At which biaxial strain in the (001) plane does the maximum zone-centre phonon frequency without LO shift of AlPS4 (P-42c) reach 565.5 cm⁻¹, within 0.8 cm⁻¹? rev-vdW-DF2 calculations in CP2K answer this. Calculations are available only at 0, +1, +2 and +3 %.

A first calculation at 0 % returns 570.4 cm⁻¹. Starting from an end of the range gave a value that was too high. All remaining settings lie on one side, and +1 % is next. The result is 565.0 cm⁻¹. With 565.0 cm⁻¹ at +1 %, the target is met after two runs.